Question: at which biaxial strain in the (001) plane does the strain normal to the plane of Al8CuRuMo2 (Pmm2) reach 0.41 %, within 0.08 %? Answered by calculations with r2SCAN in VASP 6.6.1. Given: calculations can be carried out at -2, -1, +1 and +2 % and at no intermediate or further setting.

At +2 %, the first run gives −0.85 %. Result so far: too low. Known relation: a crystal that is stretched in a plane usually gets thinner across it. Next setting accordingly: +1 %. Value: −0.41 %. The last two runs, joined by a straight line, put the target near −0.9 %. Run at −1 %, the closest available: 0.37 %. This is close enough to the target, and the search ends here after three runs.